Suppose we need the lattice parameter a of AlN (zinc blende) to be 4.44 Å, within 0.03 Å. Calculations with PET-MAD-S 1.6 in UPET 0.3.1 tell us which share of Al replaced by In achieves this. Calculations are available only at the following settings: 0, 25, 50, 75 and 100 %.

Starting at 25 %, the result is 4.53 Å.

Since the result is too high and one point says nothing about the trend, we add a run at 0 %. It gives 4.37 Å.

The search ends without a match. The target of 4.44 Å lies between the results for 0 % and 25 %, two neighbouring settings, yet neither is close enough. Of the two, 0 % comes nearest, with 4.37 Å. Interpolating linearly between them places the target at roughly 11 %.